For Na2ZnSiO4 (Pc), what biaxial strain in the (001) plane gives a mean nearest-neighbour distance of 1.856 Å within 0.001 Å? Calculations with MACE-MPA-0, done in MACE 0.3.16, will tell us. The calculations can only be run at the following settings: -2.4, -1.2, 0, +1.2 and +2.4 %.

A first run at 0 % returns 1.859 Å. The result so far is too high. Since stretching a crystal usually moves its atoms apart, the next setting should lie on the side that corrects this, so we ran -2.4 %, which gave 1.854 Å.

The last two runs define a straight line, and it meets the target at about -1.4 %. Since -1.2 % is the nearest setting we can use, we run there and find 1.856 Å. This result meets the target within the tolerance, so we stopped the search at this point.